To find the pressure that brings the mean nearest-neighbour distance of Pt7Si4 (Imm2) to 2.4433 Å (within 0.0010 Å), I ran a series of MACE-MPA-0 calculations in MACE. My runs are limited to 0, 2, 4 and 8 GPa, with nothing in between.

At 8 GPa the first calculation gives 2.4334 Å.

The current value is too low. I went to 4 GPa because pressure usually brings the atoms closer together, and that run returned 2.4440 Å.

This one is on target: 4 GPa gives 2.4440 Å. In total I needed two runs.

I'd expect exactly 2.4433 Å at around 4.26 GPa, interpolating between the runs.